At which share of O replaced by Se does the lattice parameter a of LiNbO2 (P6_3/mmc) come to 2.9225 Å, within 0.0060 Å? Calculations with r2SCAN in the unnamed code answer this. Runs are possible at 0, 2.78, 6.25 and 25 % and at no other setting.

We start at 0 %, which gives 2.9032 Å. The starting setting sat at the edge of what is available, and the value it produced is too low. That leaves only settings on one side. Running 2.78 % next gives 2.9221 Å. With this result inside the tolerance, the search for 2.9225 Å is complete after two runs.